### Screening crystals that contain zinc for a target minimum direct gap

The target is a minimum direct gap of 2.08 eV ± 0.08 eV. Among 11 crystals that contain zinc, candidates are calculated one by one using r2SCAN (VASP 6.6.1). The calculations used structures relaxed at the PBEsol level.

The candidates and their known mean atomic mass:

```
candidate           mean atomic mass (u)
MgZn3O4 (I-42m)                    35.56
MgZn2Cd2Te5 (Imm2)                101.79
Sc2ZnSnO6 (P-6m2)                  37.00
MgZn2O3 (Cmc2_1)                   33.84
Mg2Zn3O5 (Imm2)                    32.47
ZnSiO3 (R-3)                       28.29
MgZn3Cd2O6 (Cm)                    45.10
Na2ZnSnO4 (C222_1)                 36.76
MgZnSe2 (Cm)                       61.91
ScZnGaO4 (R3m)                     34.87
Zn2TeS (P-4m2)                     72.60
```

Among crystals that contain zinc, previous calculations indicate that those with a higher mean atomic mass mostly have a smaller minimum direct gap, which is used to select the next candidate. For Sc2ZnSnO6, the first candidate, the calculated minimum direct gap is 0.77 eV. The result is too low. Next is a crystal with a lower mean atomic mass: ZnSiO3, with 28.29 u. It gives 4.86 eV. A linear estimate in mean atomic mass gives about 34.21 u. The best match left is MgZn2O3 (33.84 u), with 1.89 eV. From a linear fit to the last two results, the target corresponds to a mean atomic mass near 33.48 u. Mg2Zn3O5, at 32.47 u, is calculated next: 2.11 eV. This crystal meets the criterion. The search ends after four runs.